Search over thickness of a film with (110) faces for a chosen mean nearest-neighbour distance of LiIn (CsCl type)

I want the thickness of a film with (110) faces at which LiIn (CsCl type) has a mean nearest-neighbour distance of 2.968 Å, to within 0.001 Å. The runs are r2SCAN calculations in VASP. Runs are possible at 4.7, 9.4, 14.2 and 18.9 Å only, so I have to work with those points.

The first setting I try is 18.9 Å. Result: 2.962 Å. With the first run at an end of the range and its value too low, only settings on one side remain. I tried 14.2 Å and got 2.968 Å. That is inside the tolerance, and I need no further runs.